Exercise: at which biaxial strain in the (001) plane does the mean nearest-neighbour distance of TiSn3Se2S6 (Cm) reach 2.5098 Å, within 0.0005 Å? We answer this with PBEsol calculations in VASP. Consider only -2.4, -1.2, 0, +1.2 and +2.4 %, since runs at any other setting are not possible here.

We begin at 0 % and obtain 2.5039 Å. With the value too low, the next setting is chosen on the side indicated by the fact that stretching a crystal usually moves its atoms apart. This is +1.2 %, and the result is 2.5069 Å. A linear estimate based on the last two runs gives about +2.4 %. At +2.4 %, the nearest available setting, the result is 2.5098 Å. The tolerance is satisfied, and the search is complete.